**AgGaS2 (I-42d): finding the biaxial strain in the (100) plane that gives a wanted minimum direct gap**

The aim here is to find the biaxial strain in the (100) plane at which AgGaS2 (I-42d) has a minimum direct gap of 2.24 eV, to within 0.01 eV. The runs were done with HSE06 in VASP. The crystal structures were relaxed beforehand with r2SCAN, a different method from the one used for the values here. Calculations are available only at the following settings: 0, +1.2, +2.4 and +3.6 %.

At 0 %, the starting point, the result is 2.28 eV.

The first run sat at one end of the available settings and its value came out too high. That leaves only the settings on one side, so the next run uses +1.2 %, which gives 2.24 eV.

That is close enough to the target of 2.24 eV, and the search ends.